Search over biaxial strain in the (001) plane for a set strain normal to the plane of ZrPt3Si3Ge (Pm)

The question is which biaxial strain in the (001) plane brings the strain normal to the plane of ZrPt3Si3Ge (Pm) to 1.3 %, within 0.3 %. Calculations with PET-OMAD-S in UPET 0.3.1 answer it. The set of possible settings is limited to -2, -1, +1 and +2 %.

Starting at +2 % yields -2.6 %. The value so far is too low. It is known that a crystal that is stretched in a plane usually gets thinner across it. This points to -1 %. The run there gave 1.3 %. This is within the tolerance. The search ends.